Search over biaxial strain in the (001) plane for a prescribed density of TaNb3S8 (P2/m)

The question is at which biaxial strain in the (001) plane the density of TaNb3S8 (P2/m) equals 5.282 g/cm³, to within 0.008 g/cm³. It is answered by PBEsol calculations carried out in VASP. Runs are available only at the following settings: -1.5, -0.75, 0, +0.75 and +1.5 %.

The initial calculation at -1.5 % yields 5.325 g/cm³.
The current result is too high. It is known that stretching a crystal usually lowers its density. Accordingly, -0.75 % is chosen next. Result: 5.285 g/cm³.
This is within the tolerance, and the search ends.